### Determining the biaxial strain in the (110) plane that yields a target strain normal to the plane in MoSi2 (I4/mmm)

At which biaxial strain in the (110) plane does the strain normal to the plane of MoSi2 (I4/mmm) come to 2.6 %, within a tolerance of 0.2 %? Calculations with CHGNet 0.3.0, carried out in the chgnet package, are used to answer this. Runs were possible at -2, -1, +1 and +2 % only, and the discussion below is confined to these settings.

At −1 %, the initial calculation yields a value of 1.5 %.

At −2 %, the calculation gives 2.6 %. This setting was selected because the preceding value was too low and because a crystal that is stretched in a plane usually gets thinner across it. This lies within the tolerance, and the search therefore ends after two runs.